Matching a desired Young's modulus within a set of crystals of space group R3m

To find a crystal among 11 crystals of space group R3m whose Young's modulus is 39.7 GPa, within 6.0 GPa, we run PBE calculations in VASP for one candidate at a time.

The table below lists the mean nearest-neighbour distance of each candidate, taken from earlier calculations.

```
candidate     mean nearest-neighbour distance (Å)
Ga2In3Sb2As3                               2.6313
CuAgBr2                                    2.5327
SrCaNCl                                    2.6470
CuSbSO                                     2.2693
Si6SnC                                     2.1778
ZnGeN2                                     1.8922
ZnHgS2                                     2.4169
MnCdTe2                                    2.7717
CsKICl                                     3.4468
MgCdSe2                                    2.6249
Zr2Co2BiSb                                 2.6290
```

Earlier results for crystals of space group R3m show that those with a larger mean nearest-neighbour distance mostly have a lower Young's modulus. This guides the choice of the next candidate.

We begin with Si6SnC, which gives 140.9 GPa. Being above the target, this points to a larger mean nearest-neighbour distance, so we try MnCdTe2 at 2.7717 Å. It yields 33.8 GPa. This is the crystal we wanted, and the search ended after two runs.